At which strain along [010] under uniaxial stress does the minimum direct gap of LaLuO3 (Pnma) reach 4.573 eV, to within 0.003 eV? We answer this with PBE calculations in VASP. Only the settings -3, -1.5, 0, +1.5 and +3 % are available for runs.

The first run, at 0 %, gives 4.537 eV. This is too low, and one run does not tell us which way to go. A second run at +1.5 % gives 4.566 eV. That moved toward the target but not far enough. The next run, at +3 %, gives 4.574 eV. The run at +3 % gives 4.574 eV, which meets the target of 4.573 eV. This took three runs. By interpolation, the setting for exactly 4.573 eV is about +2.81 %.